Problem: at which biaxial strain in the (110) plane does the mean nearest-neighbour distance of HfNb2N3 (I4/mmm) reach 2.213 Å, within 0.001 Å? Calculations with MACE-MPA-0 in MACE answer this. The calculations are restricted to the settings 0, +0.5, +1 and +1.5 %.

The first run, at 0 %, gives 2.195 Å.

The current result is too low. It is known that stretching a crystal usually moves its atoms apart. The search therefore moves to +0.5 %, which yields 2.201 Å.

The linear estimate from the last two runs is about +1.50 %. The next run is at the nearest setting, +1.5 %, and gives 2.213 Å.

This meets the target 2.213 Å within the tolerance. The search ends, having taken three runs.